Biaxial strain in the (0001) plane and the density of CaZn2Sb2 (P-3m1)

The target was a density of 5.71 g/cm³, within 0.01 g/cm³, for CaZn2Sb2 (P-3m1), to be reached by choosing the biaxial strain in the (0001) plane. The calculations were done with PBEsol in the unnamed plane-wave code. The calculations could be set up only at the following settings: -2, -1, 0, +1 and +2 %.

The first calculation was done at 0 % and gave 5.56 g/cm³. At this point the result was too low. It is known that stretching a crystal usually lowers its density, so the search moved to -1 %. This gave 5.63 g/cm³.

The straight line through the two latest points met the target at about -2.1 %. At -2 %, the nearest available setting, the result was 5.71 g/cm³. The result matched the target of 5.71 g/cm³ within the tolerance, and no further runs were made.